We want the pressure at which the lattice parameter c of AgSn2 (P6/mmm) reaches 3.003 Å, within 0.004 Å, and we find it with PBE calculations in VASP 6.6.1. The settings we can actually compute are 0, 2, 4 and 6 GPa, and that is the full list.

The first run, at 0 GPa, gives 3.067 Å. Right now we are too high. Here the physics helps: pressure usually shortens the lattice parameters. That points us to 2 GPa, which gives 3.033 Å. If we draw a straight line through the last two points, it reaches the target near 3.8 GPa. We run the closest available setting, 4 GPa, and get 3.004 Å. That is within the tolerance, so we stop here after three runs.